This memo describes a search for the pressure at which HfC (rock salt) has a density of 13.488 g/cm³, within 0.040 g/cm³. Each run is a calculation with PET-MAD-S 1.6 in UPET. Only the settings 0, 4, 8 and 16 GPa can be used for the calculations.

A first run at 0 GPa gives 12.653 g/cm³. So far the result is too low. It is known that pressure raises the density, and this points to 8 GPa as the next setting. That run gives 13.096 g/cm³. A straight line through the last two runs reaches the target at about 15.1 GPa. The nearest available setting is 16 GPa, which gives 13.506 g/cm³. This meets the target: at 16 GPa, the value is 13.506 g/cm³. In total, three runs were needed.